At what pressure does the lattice parameter c of Si3GeO8 (Immm) equal 6.087 Å to within 0.004 Å? This is determined by MACE-MPA-0 calculations in MACE 0.3.16. Calculations are available only at the following settings: 0, 2, 4, 6 and 8 GPa.

At 0 GPa the calculation yields 6.108 Å. The current result is too high, and pressure usually shortens the lattice parameters. The search therefore moves to 4 GPa. Result: 6.068 Å. Assuming a straight line through the last two results, the target lies near 2.1 GPa. The run is made at the closest available setting, 2 GPa, and gives 6.087 Å. With this result the target of 6.087 Å is reached within the tolerance, and the search stops.